Choice of biaxial strain in the (100) plane for a set band gap of CaCdF4 (P4/mmm)

This entry seeks the biaxial strain in the (100) plane at which CaCdF4 (P4/mmm) has a band gap of 6.91 eV. A deviation of 0.01 eV is accepted. The runs use G0W0@PBEsol in VASP 6.6.1. The crystal structures had been relaxed beforehand with PBE. Only the settings -1.6, -0.8, 0, +0.8 and +1.6 % are available for runs.

The first run, at 0 %, gives 6.96 eV. The result is too high. A second point is needed to find the direction. At +0.8 % the value is 6.91 eV. This lies within the tolerance, and the search ends.